At what strain along [0001] under uniaxial stress does BiTeCl (P6_3mc) have a volume per atom of 32.980 Å³, within 0.020 Å³? This is determined by calculation, using r2SCAN+D3(BJ) in the unnamed code. Runs are limited to -0.75, 0, +0.75 and +1.5 %, and no intermediate settings are available.

The initial run was made at 0 % and gave 33.135 Å³.

The value so far is too high. Since stretching a crystal usually gives it more volume, the next setting is -0.75 %, on the side this indicates. It gives 32.984 Å³.

The result is within tolerance of the target of 32.980 Å³, and the search closes here.